GaN (zinc blende): finding the share of Ga replaced by In that gives a chosen mean nearest-neighbour distance

This section determines the share of Ga replaced by In at which GaN (zinc blende) attains a mean nearest-neighbour distance of 2.062 Å, with a tolerance of 0.010 Å. All runs use PBE in Quantum ESPRESSO 7.5. Only the settings 0, 25, 50, 75 and 100 % can be computed.

Starting at 50 %, we obtain 2.037 Å. The first result is too low. A second run at 75 % is needed to see the trend, and it gives 2.066 Å. This value is close enough to the target of 2.062 Å. No further run is needed.